Step by step: choosing the strain along [1-100] under uniaxial stress for a wanted volume per atom in Hf5CN4 (R-3m)

The task: find the strain along [1-100] under uniaxial stress at which Hf5CN4 (R-3m) has a volume per atom of 11.89 Å³, give or take 0.01 Å³. Calculations with PET-MAD-S 1.6, run in UPET 0.3.1, will answer it. Before you choose, check which settings are available. The calculations exist only for -1.5, -0.75, 0, +0.75 and +1.5 %.

The first calculation, at 0 %, gives 11.82 Å³. So far the value is too low. Since stretching a crystal usually gives it more volume, the next setting should lie on the side this points to, so we try +0.75 %. It gives 11.85 Å³. Next, we draw a straight line through the last two points. It meets the target near +1.75 %, so we run at +1.5 %, the closest setting, and get 11.89 Å³. We are now within the tolerance, which ends the search after three runs.